Target lattice parameter a for CsPbI2Br (P4/mmm) and the pressure that yields it

For CsPbI2Br (P4/mmm), the pressure is changed until the lattice parameter a comes to 6.101 Å, within 0.010 Å. Method: LDA. Program: VASP 6.6.1. Runs are available only at 0, 1, 2 and 4 GPa.

Starting at 0 GPa gives 6.183 Å. So far the value is too high. The search moves to 2 GPa because pressure usually shortens the lattice parameters. Result: 6.023 Å. The last two runs, joined by a straight line, point to about 1.0 GPa. The closest available setting is 1 GPa, which gives 6.095 Å. This is within the tolerance. The search ends.